### Finding a crystal with the wanted band gap among crystals that contain magnesium

Which of these 13 crystals that contain magnesium reaches a band gap of 2.921 eV, within 0.300 eV? We find out by running LAK in VASP on one candidate after another. The table lists the formation energy of each candidate, as known from earlier calculations.

```
candidate              structure  formation energy (eV/atom)
Mg5SeS4                    I-4m2                      −1.640
Mg3Ti2ZnSi2O12                P1                      −3.009
BaMg2Pb                   P4/mmm                      −0.046
CsMgF3          cubic perovskite                      −3.555
BaMgGe                    P4/nmm                      −0.526
MgSn2O5                     Cmcm                      −2.238
Na2MgPb                 P6_3/mmc                      −0.169
MgSnN2                      P3m1                      −0.411
MgZnSe2                      R3m                      −1.157
Mg4TeS3                       Cm                      −1.461
MgPb3S4                    Pm-3m                      −0.833
RbMgF3          cubic perovskite                      −3.656
MgCdS2                    P4/mmm                      −1.185
```

Among crystals that contain magnesium, a higher formation energy mostly goes with a smaller band gap, according to earlier results. That helps us pick the next candidate.

1. Starting with Na2MgPb, we get 0.000 eV.
2. The value is too low. Going to a lower formation energy, the next candidate is Mg4TeS3 at −1.461 eV/atom, giving 2.664 eV.

This crystal meets the target, and we stop after two runs.